Which biaxial strain in the (110) plane gives FeCoMo4B4 (P4/m) a maximum atomic spin moment of 1.86 μB, to within 0.01 μB? This is determined by calculations with PBE in GPAW 26.7.0. No settings other than -2, -1, 0, +1 and +2 % can be run.

Run 1, at 0 %: 1.82 μB. The value is too low, and a single point gives no direction. A second run at -1 % gives 1.79 μB.

The last two results, joined by a straight line, reach the target at about +1.3 %. At +1 %, the nearest available setting, the result is 1.84 μB. From the last two runs, a linear estimate gives roughly +1.8 %. The closest setting that can be used is +2 %. It yields 1.87 μB. +2 % is the answer, with a result of 1.87 μB.